## The number of layers that gives MgCdCl4 (C2/m) a chosen band gap

At which number of layers does the band gap of MgCdCl4 (C2/m) come to 3.991 eV, within 0.020 eV? Calculations with PBEsol+D3(BJ) in SIESTA 5.4.2 answer this. The crystal structures come from an earlier relaxation with a different method, PBE+D3(BJ). Only the settings 1, 2, 3 and 5 layers are available for this search.

The first run, at 3 layers, gives 4.069 eV. The value is too high, and a single run gives no direction, so the next run uses 5 layers. It yields 3.995 eV. This lies within the tolerance, so the search stops here.